**Finding the share of Sb replaced by As at which AlGa4Sb5 (Imm2) reaches a chosen density**

The aim here is to find the share of Sb replaced by As at which the density of AlGa4Sb5 (Imm2) reaches 4.779 g/cm³, within 0.020 g/cm³. This is done with calculations using PBE in GPAW 26.7.0. Only a fixed set of settings is available for the runs, namely 0, 40, 60, 80 and 100 %.

At 40 %, the first calculation gives 4.972 g/cm³. This is higher than the target. To see which direction helps, a second run is made at 60 %, with a result of 4.909 g/cm³. The direction was right, but the step was not large enough, so 80 % is tried next and gives 4.829 g/cm³. From the last two runs, a straight line would reach the target near 92 %. Since the nearest available setting is 100 %, the next run uses it and gives 4.726 g/cm³. No setting gives a result within the tolerance. The settings 80 % and 100 % are next to each other, and the target of 4.779 g/cm³ falls between their results. Of the two, 80 % comes closest with 4.829 g/cm³, and a linear interpolation places the target at roughly 90 %.

The following table gathers every run from this section, listed in the order they were made.

```
share replaced (%)  density (g/cm³)
40                            4.972
60                            4.909
80                            4.829
100                           4.726
```